The aim of this search is to find the biaxial strain in the (001) plane at which the volume per atom of SrHfNbPbO6 (F-43m) reaches 13.834 Å³, within 0.010 Å³. The question is answered with MACE-MPA-0 calculations in MACE. It should be kept in mind that the runs are restricted to the settings -1.5, -1, -0.5 and 0 %.

As a starting point, a run at 0 % yields 14.124 Å³. Stretching a crystal usually gives it more volume, as is known from physics. With the current value too high, this fixes the side on which the next setting lies, and -1 % was therefore run. Its result was 13.932 Å³. Drawing a straight line through the last two runs places the target near -1.51 %. The closest setting that can be used is -1.5 %, and there the result is 13.838 Å³. This result lies close enough to the target, so no further runs are needed.

Each of the runs mentioned above is listed in the table that follows, in the order of calculation.

```
strain (%),volume per atom (Å³)
0,14.124
-1,13.932
-1.5,13.838
```